Among 10 films with (11-20) faces, the task is to find a crystal whose ionisation energy is 5.18 eV to within 0.04 eV. The ionisation energy is calculated with LDA, in GPAW 26.7.0, candidate by candidate. Each structure had first been relaxed with PBEsol. Below is the band gap of each candidate, taken from earlier calculations.

```
candidate	crystal structure	film	band gap (eV)
BeGeAsP(11-20)	R3m	7.5 Å	0.3
ZnCdSe2(11-20)	P3m1	6.2 Å	1.9
GaP(11-20)	wurtzite	7.7 Å	1.7
LiInO2(11-20)	R-3m	7.9 Å	1.4
Al3Ga5In2N10(11-20)	–	8 Å, In at the surface	1.4
Na4H2BrCl(11-20)	–	7 Å, Br at the surface	3.2
AlP(11-20)	wurtzite	13.5 Å	1.6
ScInTeS(11-20)	–	7 Å, Te at the surface	0.7
Al2InAsP2(11-20)	P3m1	10.0 Å	1.0
Ga4SbAsN2(11-20)	–	7 Å, Sb at the surface	0.5
```

In films with (11-20) faces, as earlier results show, a higher ionisation energy mostly accompanies a larger band gap. The search uses this as a guide.

1. The search starts with Al3Ga5In2N10(11-20), which gives 5.84 eV.
2. As the value is above the target, BeGeAsP(11-20) is chosen next for its smaller band gap of 0.3 eV. It yields 5.18 eV.

That matches the target of 5.18 eV within the tolerance, so this is the crystal looked for, found after two runs.